For Sr2CuSbO6 (Fm-3m), the strain along [001] under uniaxial stress is varied until the volume per atom equals 12.20 Å³ within 0.01 Å³. All runs use PBEsol in VASP. The available settings are limited to -1, 0, +1 and +2 %.

At 0 %, the first result is 12.23 Å³. So far the result is too high. It is known that stretching a crystal usually gives it more volume. The next setting was therefore -1 %, which gave 12.20 Å³. The target is reached within the tolerance, and the search is stopped.